Here we search 13 bismuth-doped crystals for a change in volume per atom of 8.79 %. The tolerance is 0.30 %. We calculate one candidate after the other with PET-OMat-S in UPET. First, the distance to the site's neighbours of every candidate. Earlier calculations give these values:

```
candidate  crystal structure                      defect  mean distance to neighbours (Å)
InTe               rock salt  Bi-doped, cell of 32 atoms                            3.167
Mg2ZnO3                P-3m1  Bi-doped, cell of 24 atoms                            2.371
Si3Ge5                  P3m1  Bi-doped, cell of 72 atoms                            2.693
AuSn               NiAs type  Bi-doped, cell of 32 atoms                            3.000
NbGeSb                P4/nmm  Bi-doped, cell of 24 atoms                            3.114
Ag2Te                 P2_1/c  Bi-doped, cell of 24 atoms                            3.023
FeNi3             Cu3Au type  Bi-doped, cell of 32 atoms                            2.643
CoNi2S4               spinel  Bi-doped, cell of 28 atoms                            2.588
Si2Sn                     Pm  Bi-doped, cell of 24 atoms                            2.777
Si2Ge                   C2/m  Bi-doped, cell of 24 atoms                            2.666
CoSi2               fluorite  Bi-doped, cell of 24 atoms                            2.486
Ge2SiN4               P2_1/m  Bi-doped, cell of 28 atoms                            2.118
Na3Sn                 I4/mmm  Bi-doped, cell of 32 atoms                            3.429
```

Among bismuth-doped crystals, a larger distance to the site's neighbours mostly goes with a smaller change in volume per atom, according to earlier results. That helps us pick the next candidate.

We begin with Bi-doped InTe and get 1.24 %.

This is too low, so we go to a crystal with a smaller distance to the site's neighbours. That is Bi-doped Mg2ZnO3, with 2.371 Å. Its result is 8.81 %.

The calculation for Bi-doped Mg2ZnO3 gives 8.81 %, which meets the target. The search took two runs.